For AlGaWO6 (P-42_1m), the biaxial strain in the (001) plane is varied until the in-plane stress comes to 3.7 GPa within 0.4 GPa. Runs use VASP with PBE. Calculations can be run at -1, -0.5, +0.5 and +1 % and at no other settings.

Starting at -0.5 %, the result is -1.9 GPa. So far the value is too low. Given that more stretching needs more tensile stress, +1 % is run next and produces 3.5 GPa. The result lies within the tolerance of the target, and the search stops after two runs.